Sought: one of 11 crystals that contain oxygen with a mean nearest-neighbour distance of 1.8376 Å, within 0.0200 Å. Candidates are calculated one at a time with MACE-MPA-0 in MACE 0.3.16.

The candidates and their known mean atomic mass are as follows.

```
candidate	structure	mean atomic mass (u)
ScAlCu2O4	P-3m1	33
Ta2ZnCdO7	Imma	59
ZnSn2O5	Cmcm	48
In4AsPO10	P1	45
Mg2NbO4	Imma	29
Lu2Hf2O7	Fd-3m	74
Zn4TeO3	P-43m	55
Mg2SiO4	I4/mmm	20
LuScO3	R3m	54
CsAsO2	P6_3/mmc	60
KNdO2	R-3m	54
```

Earlier results for crystals that contain oxygen show that a higher mean atomic mass mostly goes with a larger mean nearest-neighbour distance. This guides the choice of candidates.

LuScO3 is calculated first and gives 2.0957 Å. This is too high, so the next candidate has a lower mean atomic mass: ScAlCu2O4, with 33 u. It gives 1.9060 Å. Drawing a straight line through the two most recent results points to a mean atomic mass of roughly 25 u. Among the candidates left, Mg2NbO4 lies closest, at 29 u, and its calculation returned 2.0177 Å. Mg2NbO4 gives a result further from the target, contrary to the rule of thumb. So more than mean atomic mass matters. To bring the value down toward the target, we try a lower mean atomic mass. Mg2SiO4, at 20 u, gives 1.8237 Å. This is within the tolerance, and the search stops at this crystal after four runs.